Finding the strain along [100] under uniaxial stress at which the volume per atom of HfTi3Si4 (P2_1/m) is 15.329 Å³, within 0.009 Å³, took several r2SCAN calculations in VASP, which I describe below. The settings open to us are -2.25, -1.5, -0.75 and 0 %, and no other values can be run.

To begin with I tried −2.25 %, which gave 15.155 Å³. The value so far was too low, and since stretching a crystal usually gives it more volume, the next setting had to lie on the side that corrects this. I chose −1.5 %, which gave 15.212 Å³. A linear estimate from the last two runs gives roughly +0.04 %, and since 0 % is the nearest available setting, I ran that and obtained 15.335 Å³. Since this lies within the tolerance, the search was complete after three runs.

The runs I mentioned are gathered in the following table, in the same order as I ran them.

| strain (%) | volume per atom (Å³) |
|---|---|
| −2.25 | 15.155 |
| −1.5 | 15.212 |
| 0 | 15.335 |